Which of 16 crystals that contain zinc has an elastic constant C33 of 64 GPa, within 7 GPa? Calculations with PBEsol in VASP are run for one candidate at a time. Previous calculations have determined the formation energy of all candidates. The table gives these results.

```json
[
  {"candidate": "MgZnO2 (R3m)", "formation energy (eV/atom)": -2.088},
  {"candidate": "Zn3TeSe2 (P-3m1)", "formation energy (eV/atom)": -0.320},
  {"candidate": "ZnCd3TeSe3 (P3m1)", "formation energy (eV/atom)": -0.521},
  {"candidate": "ZnCd5Te4Se2 (P3m1)", "formation energy (eV/atom)": -0.421},
  {"candidate": "Zn2HgS3 (R3m)", "formation energy (eV/atom)": -0.566},
  {"candidate": "Zn2HgTe3 (I-4m2)", "formation energy (eV/atom)": -0.303},
  {"candidate": "Zn2HgTe2Se (I-4m2)", "formation energy (eV/atom)": -0.359},
  {"candidate": "BaZnAsF (P4/nmm)", "formation energy (eV/atom)": -1.917},
  {"candidate": "Mg2Zn3Se2S3 (R3m)", "formation energy (eV/atom)": -0.956},
  {"candidate": "MgZnSe2 (P6_3mc)", "formation energy (eV/atom)": -0.921},
  {"candidate": "Zn2CdTe3 (P6_3mc)", "formation energy (eV/atom)": -0.369},
  {"candidate": "MgZn5O6 (R3)", "formation energy (eV/atom)": -1.696},
  {"candidate": "K4ZnAs2 (R-3m)", "formation energy (eV/atom)": -0.420},
  {"candidate": "K4ZnP2 (R-3m)", "formation energy (eV/atom)": -0.377},
  {"candidate": "Zn2BeS3 (P3m1)", "formation energy (eV/atom)": -0.867},
  {"candidate": "MgZnSi2O6 (R3)", "formation energy (eV/atom)": -2.580}
]
```

Earlier results for crystals that contain zinc show that the formation energy and the elastic constant C33 mostly move in opposite directions. This trend guides the choice of candidates. For the first candidate, ZnCd3TeSe3, the elastic constant C33 is 89 GPa. The value exceeds the target, so the search moves to a higher formation energy. The next candidate, Zn2HgTe3, has -0.303 eV/atom. It yields 64 GPa. This is the crystal that was looked for. No further candidate needs to be examined.